**Setting the lattice parameter b of K4PbO4 (P-1) by adjusting the pressure**

The lattice parameter b of K4PbO4 (P-1) should come to 6.485 Å, within 0.004 Å. Runs with PET-OMAD-S in UPET search for the pressure that gives it. Runs are possible only at 0, 0.5, 1 and 1.5 GPa.

At 0 GPa, the first run gives 6.557 Å. Because pressure usually shortens the lattice parameters, a value that is too high points to 0.5 GPa as the next setting. It gives 6.533 Å.

The linear estimate from the last two runs is about 1.50 GPa, so the next run is at 1.5 GPa, the nearest setting: 6.484 Å. The target, 6.485 Å, is reached within tolerance, so the search ends here after three runs.